Which of 15 crystals that contain lead has a band gap of 3.136 eV, within 0.100 eV? Candidates were calculated one at a time with PBE in SIESTA.

For each candidate the formation energy was known from earlier calculations, as listed in the following table.

\begin{tabular}{lr}
\hline
candidate & formation energy (eV/atom) \\
\hline
Al2SnPbO6 (Pmm2) & -1.4965 \\
HgPb5Te6 (P-6m2) & -0.2925 \\
SrHf2PbO6 (P4mm) & -3.0216 \\
PbSO3 (P2\_1/m) & -1.2132 \\
GePb2C (R3m) & 1.0016 \\
Li2Mg2Pb2O5 (P-3m1) & -1.7169 \\
SiPb2C (Cm) & 0.5306 \\
Sn3PbS4 (Pm-3m) & -0.5200 \\
LaScPbO4 (I4mm) & -2.7915 \\
TiSnPb2O6 (I4/m) & -1.9243 \\
Ti2SnPbO6 (R-3) & -2.2141 \\
HgPb2Se3 (P-3m1) & -0.2319 \\
PtMoPb2H12 (C2/m) & 0.2656 \\
ZnHgPb6Se8 (P2/m) & -0.5264 \\
Mg3Sn2PbSe3S3 (Cm) & -0.9115 \\
\hline
\end{tabular}

The choice was guided by earlier results for crystals that contain lead, in which a higher formation energy mostly went with a smaller band gap.

The calculation for GePb2C, taken first, gave 0.000 eV. The result was too low. Next came Ti2SnPbO6, with a lower formation energy of -2.2141 eV/atom, which gave 2.125 eV. Being too low, the result pointed to a lower formation energy. SrHf2PbO6 (-3.0216 eV/atom) was calculated next and gave 3.054 eV. This crystal met the target within the tolerance, so the search ended here.